### Finding the share of Si replaced by Hf that gives Si3Ge3N8 (C2) the wanted formation energy

For Si3Ge3N8 (C2), we look for the share of Si replaced by Hf at which the formation energy comes to -1.18 eV/atom, allowing 0.01 eV/atom either way. We use LDA in SIESTA for each calculation. The available settings are 0, 33.3, 66.7 and 100 %, and runs can only be done at these values.

Our first run is at 66.7 %. It gives -1.11 eV/atom. The result is too high, but a single run does not show which way to move. A second run at 33.3 % gives -1.01 eV/atom. A straight line through the last two runs reaches the target at about 90 %. The nearest setting available is 100 %, and it gives -1.18 eV/atom. We have hit the target of -1.18 eV/atom closely enough, so no more runs are needed. In total the search took three runs.